## Finding the biaxial strain in the (0001) plane at which YSc2Al2N5 (R3m) attains a target volume per atom

Calculations with VASP at the PBEsol level were used to find the biaxial strain in the (0001) plane for which the volume per atom of YSc2Al2N5 (R3m) lies within 0.030 Å³ of 10.300 Å³. Only a fixed set of settings could be run, namely -3, -2, -1 and 0 %.

The starting point was 0 %, where the value came out as 10.650 Å³. It is known that stretching a crystal usually gives it more volume. Because the current value was too high, this pointed to -2 % as the next setting, and the run there gave 10.311 Å³. Since this value lies within the tolerance, no further runs were needed, and the search took two runs in total.